To find the pressure that gives TaAgRu2 (Heusler) a mean nearest-neighbour distance of 2.6978 Å within 0.0030 Å, I ran a series of PBE calculations with SIESTA. I could run the calculations only at the following settings: 0, 5, 10, 15 and 20 GPa.

I began at 0 GPa, which gave 2.7339 Å. The last result was too high, and because pressure usually brings the atoms closer together, the following run used 10 GPa. It returned 2.6968 Å. Since this value lies within the tolerance, no further runs were needed, and the search took two runs in total. An interpolation between the runs places the exact value of 2.6978 Å at about 9.73 GPa.